# Picking from crystals that contain copper by mean nearest-neighbour distance

I look for a mean nearest-neighbour distance of 2.549 Å, within 0.030 Å, among 12 crystals that contain copper. The calculations are done with r2SCAN in the unnamed code, one crystal at a time. I already know the mean atomic mass of all candidates. Here it is:

\begin{tabular}{lrr}
\hline
candidate & structure & mean atomic mass (u) \\
\hline
Y2CuPSe2 & I-4m2 & 72 \\
Na12In2CuAgO8 & Amm2 & 34 \\
Al6Cu5Ir & Pmmm & 56 \\
BaCuAgO2 & C2/c & 68 \\
AlCu2Ag & P-6m2 & 65 \\
NiCu3O4 & Fmmm & 39 \\
ZnCu2PbS4 & I-4 & 66 \\
Cu5Ir & C2/m & 85 \\
CuAg5Sn2 & Pmm2 & 105 \\
Mg2ZnCuO4 & Pm & 30 \\
Nb2Cu3O8 & P-1 & 39 \\
CuAu3Sn4 & P-3m1 & 141 \\
\hline
\end{tabular}

I rely on a pattern seen earlier for crystals that contain copper: those with a higher mean atomic mass mostly show a larger mean nearest-neighbour distance.

To begin, I calculate Mg2ZnCuO4 and obtain a mean nearest-neighbour distance of 1.939 Å.

That is too low, so I turn to a crystal with a higher mean atomic mass: Cu5Ir, at 85 u. It gives 2.527 Å.

The result for Cu5Ir is 2.527 Å, which meets the target of 2.549 Å after two runs.